For K2TaBr6 (Fm-3m), the density is to be brought to 4.310 g/cm³, within 0.006 g/cm³, by choice of biaxial strain in the (001) plane. Each run is a calculation with r2SCAN in VASP 6.6.1. The set of settings for which results can be obtained is limited to -1.5, -0.75, 0, +0.75 and +1.5 %.

Starting at +0.75 % gives 4.241 g/cm³. The last result is too low, and stretching a crystal usually lowers its density. Accordingly, 0 % is tried next. It yields 4.269 g/cm³. The linear estimate from the last two runs is about -1.10 %. The next run is at the nearest setting, -0.75 %, and gives 4.298 g/cm³. The value moved toward the target but did not reach it. Going further, to -1.5 %, gives 4.330 g/cm³. Result: no setting is within the tolerance. The target 4.310 g/cm³ is bracketed by the neighbours -1.5 % and -0.75 %, but both miss it. Closest: -0.75 %, with 4.298 g/cm³. Linear estimate for the target: about -1.03 %.